Runs with PBE in VASP 6.6.1 are used to find the biaxial strain in the (001) plane at which PbS (rock salt) reaches a mean nearest-neighbour distance of 2.9857 Å. A deviation of up to 0.0009 Å is accepted. Calculations are available only at 0, +0.75, +1.5 and +2.25 %.

The starting point is 0 %. There the value is 3.0036 Å.

The first run used an extreme setting. Its value was too high. Only settings on one side remain. The next run uses +1.5 %. It gives 2.9918 Å.

A straight line through the last two runs reaches the target at about +2.28 %. The nearest available setting is +2.25 %. It gives 2.9860 Å.

The target of 2.9857 Å is reached within the tolerance. The search ends after three runs.